This search covers 13 crystals of space group I4/mmm. The target is a density of 7.098 g/cm³, within 0.100 g/cm³, and each candidate gets its own PBE run in the unnamed code. The mean atomic mass of each candidate is already known:

```
candidate  mean atomic mass (u)
Ga3In2                    87.76
Ni3F                      48.77
Ta2Bi2O                  159.17
InB3                      36.81
Sc2AlN2                   28.98
PdSn2S4                   67.44
BaCd3Se4                  98.81
In4Ru                    112.07
PbB2                      76.27
In                       114.82
Ti2Be                     34.92
InSb3                    120.03
MgCd2SeS2                 65.37
```

We use a trend from earlier results for crystals of space group I4/mmm: where the mean atomic mass is higher, the density is mostly higher.

We start with Ti2Be, which gives 4.019 g/cm³.

Since the result is too low, the next candidate has a higher mean atomic mass: In4Ru, at 112.07 u, giving 7.114 g/cm³.

This crystal is the one we were looking for.